We calculate the density of Si3N4 (P6_3/m) with PBEsol in VASP at several values of the biaxial strain in the (10-10) plane, and stop when it reaches 3.094 g/cm³ within 0.008 g/cm³. At present the workflow accepts just the settings -2, -1, 0, +1 and +2 %.

We start at -2 % and get 3.259 g/cm³.

The current value is too high, and stretching a crystal usually lowers its density. The next run therefore uses -1 % and returns 3.217 g/cm³.

By a linear estimate, the target lies at about +1.9 %. The run at +2 %, the nearest available setting, gives 3.099 g/cm³.

The result matches 3.094 g/cm³ within the tolerance, and the search stops after three runs.

The next table summarizes all runs described above, in the order in which we carried them out.

| strain (%) | density (g/cm³) |
|---|---|
| -2 | 3.259 |
| -1 | 3.217 |
| 2 | 3.099 |